Which of the crystals that contain cadmium has the wanted formation energy

We search 12 crystals that contain cadmium for one with a formation energy of −0.68 eV/atom. A deviation of up to 0.04 eV/atom is accepted. Each candidate is calculated in turn with MACE-MPA-0 in MACE.

The table below gives the mean nearest-neighbour distance for each candidate. These values come from earlier calculations.

```
candidate    structure  mean nearest-neighbour distance (Å)
Zn3CdSe4            Pm                               2.5097
YCd4SbS4        P4/mmm                               2.7466
GaInCdS4          P222                               2.3817
Zn3CdSe4          Amm2                               2.5131
CdSiN2           P-6m2                               2.1701
ZnCd2HgSe4          Pm                               2.5989
TiCd            P4/nmm                               2.8717
CdO           wurtzite                               2.2244
Cd2Pb2Te3Se       Pmmm                               3.0876
SrCd2Sb2         P-3m1                               3.0136
ZnCdSiGeO6          Pc                               1.8952
Mg2Zn2CdSe5        R3m                               2.5444
```

Earlier results for crystals that contain cadmium show a pattern. Those with a larger mean nearest-neighbour distance mostly have a higher formation energy. This guides our choice among them.

The search begins with ZnCd2HgSe4, which gives −0.54 eV/atom. The value lies above the target. So the next candidate should have a smaller mean nearest-neighbour distance. We take Zn3CdSe4 (Amm2), whose mean nearest-neighbour distance is 2.5131 Å. The result is −0.69 eV/atom. This value is close enough to −0.68 eV/atom. The search is complete after two runs.